The question for Mg2ScPO2 (I4/mmm) is at which pressure its mean nearest-neighbour distance reaches 2.09 Å, within 0.01 Å. I am answering it with r2SCAN calculations in VASP. I can only run calculations at the following settings: 0, 4, 8 and 16 GPa.

At 0 GPa I get 2.15 Å. The value so far was too high. Since pressure usually brings the atoms closer together, I moved to 4 GPa, on the side this points to, and obtained 2.13 Å.

The direction was right, but the step was too short. The next run, further on at 8 GPa, gives 2.11 Å. The result is still short of the target, so I went further, to 16 GPa. The result there is 2.08 Å. This is within the tolerance, so I stopped the search after four runs.